For BN (P6_3/mmc), the question is which biaxial strain in the (0001) plane brings the band gap to 3.227 eV, within 0.020 eV. This is answered by calculations with rev-vdW-DF2 in Quantum ESPRESSO. Runs are limited to -1.5, 0, +1.5 and +3 %, and no intermediate settings are available.

The first run, at 0 %, gives 3.476 eV.

The value exceeds the target. Since one run alone does not indicate the direction, we try +3 % next and obtain 3.240 eV.

With this, the target of 3.227 eV is met within the tolerance, and the search stops here.